### Screening crystals of space group I4/mmm for a target density

We look among 12 crystals of space group I4/mmm for one with a density of 6.226 g/cm³, within 0.200 g/cm³. The candidates are calculated one after the other with PBE, using GPAW 26.7.0. As a guide, the table below shows the mean atomic mass of each candidate, known beforehand.

```
candidate  mean atomic mass (u)
LuFe2B2                   61.66
TaW2                     182.88
CrH2                      18.00
Pd2Si                     80.31
TaAs2                    110.26
Na4AsI                    48.96
ZrFe2Si2                  51.82
RuSi2                     52.41
YAu2Si2                  107.80
Cs2CdF4                   64.89
SrRu2As2                  87.92
LiAg3                     82.64
```

Since earlier results for crystals of space group I4/mmm show the density mostly to be higher when the mean atomic mass is higher, the candidates are chosen with this in mind.

Starting with RuSi2, we obtain a density of 6.529 g/cm³. As the result lies above the target, the next choice is ZrFe2Si2, with a lower mean atomic mass of 51.82 u. It gives 6.199 g/cm³. That matches the target, 6.226 g/cm³, and the search ends here.